The question was at which pressure the density of Zr2CrMo5N8 (P2/m) comes to 8.54 g/cm³, within 0.01 g/cm³. We answered it with r2SCAN calculations in VASP 6.6.1. Calculations are available only at 0, 3, 6 and 9 GPa.

We started at 0 GPa and obtained 8.31 g/cm³. So far the result is too low. It is known that pressure raises the density. The search therefore moves to 3 GPa. There the value is 8.39 g/cm³.

A linear estimate from the last two runs places the target near 8.6 GPa. We used the nearest available setting, 9 GPa, and obtained 8.54 g/cm³. This lies within the tolerance of the target value. No further runs are needed.